Among 15 crystals that contain indium, one with an estimated Vickers hardness of 6.3 GPa (tolerance 0.1 GPa) is sought. Candidates are calculated one by one using MACE-MPA-0 in MACE. For each candidate, the formation energy from earlier calculations is as follows.

| candidate | structure | formation energy (eV/atom) |
|---|---|---|
| In4SbAsP2 | P-4m2 | -0.19 |
| Al2GaIn3Sb4As2 | Cm | -0.19 |
| Al3Ga2InN6 | P31m | -0.87 |
| AlGa2In2Sb5 | Cm | -0.14 |
| Al2GaIn2P5 | Cm | -0.41 |
| Al2Ga2In2SbAs5 | C2 | -0.30 |
| In3B2As3P2 | R3m | 0.14 |
| GaIn4As4P | I-4m2 | -0.25 |
| AlInAs2 | P-4m2 | -0.35 |
| GaIn5As5N | Cm | -0.14 |
| AlIn2As2P | Imm2 | -0.33 |
| GaIn3Sb2As2 | P3m1 | -0.16 |
| AlGaInAs3 | Cm | -0.34 |
| AlGaIn6P8 | Pm | -0.28 |
| In6Sb2As2PN | P1 | -0.08 |

In earlier results for crystals that contain indium, formation energies and estimated Vickers hardnesses mostly moved in opposite directions: a higher formation energy, a lower estimated Vickers hardness. This trend guides the selection here.

The search begins with GaIn4As4P, for which the result is 3.6 GPa. The value falls short of the target. Next is Al2GaIn2P5, which has a lower formation energy (-0.41 eV/atom). Result: 5.8 GPa. This is too low, so a crystal with a lower formation energy is next: Al3Ga2InN6, with -0.87 eV/atom. It gives 14.7 GPa. Search stopped. Judging by the results and the rule that guided the search, the formation energy of the wanted crystal should lie between -0.87 eV/atom and -0.41 eV/atom. None of the candidates left untried has a formation energy in that range. The closest result came from Al2GaIn2P5, at 5.8 GPa. In total, three runs were made.